Using rev-vdW-DF2 in VASP, we search for the pressure at which ReMo3Te4S4 (Pm) has a lattice parameter c of 12.649 Å, to within 0.020 Å. Calculations are available only at 0, 0.5, 1 and 2 GPa.

The calculation at 0.5 GPa, the starting point, gives 12.898 Å. The value so far is too high. Since pressure usually shortens the lattice parameters, the next run used 1 GPa, which gave 12.805 Å. The linear estimate from the last two runs places the target near 1.84 GPa. We run at 2 GPa, the closest available setting, and obtain 12.652 Å. This result lies within the tolerance, which ends the search after three runs.